# A wanted density for SiC (R3m), reached by changing the strain along [0001] under uniaxial stress

At which strain along [0001] under uniaxial stress does the density of SiC (R3m) come to 3.241 g/cm³? The tolerance is 0.005 g/cm³. Runs are done with Tersoff in LAMMPS 22 Jul 2025. Calculations can be done for -2, -1, 0, +1 and +2 % and for no other settings.

The first run is at 0 %. It gives 3.215 g/cm³. Stretching a crystal usually lowers its density. The value so far is too low. So -2 % is tried next. It gives 3.265 g/cm³. Drawing a straight line through the two latest runs points to about -1.0 %. So the next run is at -1 %, which gives 3.240 g/cm³. The value is within the tolerance. The target was 3.241 g/cm³. Runs made: three runs.